Search over thickness of a film with (11-20) faces for GaInAs2 (R3m). Target ionisation energy: 5.26 eV within 0.02 eV. Each run is a PBEsol+D3 calculation in GPAW. Structures come from an earlier relaxation with PBE. The available settings are 4.2, 6.3, 8.4 and 10.6 Å. No others can be run.

At 10.6 Å, the first calculation gives 4.94 eV. An extreme setting was used for the first run. The value it gave was too low. The search can only move one way from there. 8.4 Å came next. It gave 5.00 eV. The last step went the right way but not far enough. The next run is at 6.3 Å. It gives 5.03 eV. The value moved toward the target but did not reach it. 4.2 Å, further on, gives 5.26 eV. The target was 5.26 eV. This result is within the tolerance. No further runs are needed.